Goal: find, among 13 crystals that contain tin, a crystal with a minimum optical phonon frequency of 94.3 cm⁻¹, within 5.0 cm⁻¹. We run LDA in GPAW on one candidate at a time.

Here is the bulk modulus of each candidate, from earlier calculations:

| candidate | bulk modulus (GPa) |
|---|---|
| ScPd2Sn (Heusler) | 154.59 |
| Mg2SnS3 (P-3m1) | 76.64 |
| SiGeSn2 (Pmm2) | 60.17 |
| Si2Ge2SnC (P3m1) | 97.82 |
| YAg2Sn (Heusler) | 96.64 |
| Mg2SiSnN4 (I-4) | 161.50 |
| NaSnAs (P6_3mc) | 32.58 |
| Ni2AgSn (Heusler) | 176.21 |
| MgCuPdSn (F-43m) | 121.49 |
| KSnP (P6_3mc) | 35.21 |
| MgZnSn (half-Heusler) | 60.94 |
| Si6SnPb (P-42m) | 75.58 |
| Si2Ge3Sn (Imm2) | 75.20 |

For crystals that contain tin, a higher bulk modulus has mostly gone with a higher minimum optical phonon frequency in earlier results, so that's a useful guide here.

We begin with Si6SnPb and get a minimum optical phonon frequency of 55.1 cm⁻¹. This is too low. A crystal with a higher bulk modulus is next. This is Si2Ge2SnC, with a bulk modulus of 97.82 GPa. It gives 64.0 cm⁻¹. The linear estimate from the last two results says bulk modulus should be about 173.54 GPa. We take Ni2AgSn, with 176.21 GPa, the closest left, and get 154.3 cm⁻¹. From a straight line through the last two results, the target sits at about 124.12 GPa in bulk modulus. Nearest of the remaining candidates is MgCuPdSn (121.49 GPa), which gives 93.8 cm⁻¹. That matches the target of 94.3 cm⁻¹ within the tolerance, so this crystal is the one we wanted.